The aim is to establish, by PET-MAD-S 1.6 calculations in UPET 0.3.1, the biaxial strain in the (001) plane at which the mean nearest-neighbour distance of HfCo2MoSi2 (Pmc2_1) equals 2.373 Å to within 0.001 Å. Only the settings -1.5, -0.75, 0, +0.75 and +1.5 % are available for calculation.

Starting at 0 %, the value obtained is 2.370 Å. It is known that stretching a crystal usually moves its atoms apart. As the present value is too low, the next run uses +0.75 %, which returns 2.373 Å. +0.75 % gives 2.373 Å, which satisfies the target. In total, two runs were needed.